The question in this part is which of 8 crystals that contain zirconium has a mean nearest-neighbour distance of 2.577 Å, within 0.030 Å, where the mean nearest-neighbour distance is calculated for one candidate at a time with PBE in VASP 6.6.1.

The table below lists the known mean atomic mass of all the candidates.

| candidate | structure | mean atomic mass (u) |
|---|---|---|
| Zr2Hf4C3N3 | Cm | 81.2 |
| ZrAl | P4/mmm | 59.1 |
| Sc4ZrHfO10 | Amm2 | 38.1 |
| CaZrO3 | P4mm | 35.9 |
| Zr2Hf2H7O | Pm | 46.9 |
| BaSrZrTiO6 | Pmm2 | 46.0 |
| LiZrPt6 | P4/mmm | 158.6 |
| ZrTi2NbO8 | P-1 | 34.0 |

Earlier results for crystals that contain zirconium show that those with a higher mean atomic mass mostly also have a larger mean nearest-neighbour distance, and this trend was used to guide the choice of candidates.

Starting with CaZrO3, the mean nearest-neighbour distance comes out as 2.100 Å.

As this is too low, a crystal with a higher mean atomic mass was needed, so Zr2Hf4C3N3 (mean atomic mass of 81.2 u) came next and gave 2.274 Å.

Because the last result is too low, LiZrPt6 was taken next, as its mean atomic mass of 158.6 u is higher, and the calculation gives 2.768 Å.

Over three runs, no crystal with the desired properties turned up. According to the guiding rule and the values computed along the way, the mean atomic mass of the wanted crystal ought to lie between 81.2 u and 158.6 u, but none of the remaining candidates does. The nearest value we reached was LiZrPt6's, at 2.768 Å.